The aim here is a strain normal to the plane of 1.5 % for Ru4SiGe3 (R3), to within 0.1 %, by adjusting the biaxial strain in the (11-20) plane. Each trial is a calculation with PBE in GPAW 26.7.0. It helps to keep in mind that the calculations cover just -2, -1, +1 and +2 %, and nothing beyond these settings.

At -1 %, the starting point, the result is 0.7 %.

The value so far is too low. Since a crystal that is stretched in a plane usually gets thinner across it, the next setting to try is -2 %, on the side this points to. It gives 1.5 %.

This result is within the tolerance, which brings the search to an end.